We want the pressure at which Zr2InS3 (P-3m1) has a volume per atom of 21.839 Å³. A deviation of up to 0.040 Å³ is acceptable. The calculations use PBE in VASP. The calculations are limited to the settings 0, 0.5, 1 and 1.5 GPa.

Start with a run at 0 GPa. This gives 22.101 Å³. Physics helps here: pressure lowers the volume per atom. The current value is too high. So we move to 1 GPa. Its result is 21.574 Å³. A linear estimate from the last two runs gives about 0.50 GPa. The nearest setting we can use is 0.5 GPa. There the value is 21.823 Å³. This lies within the tolerance, so we are done.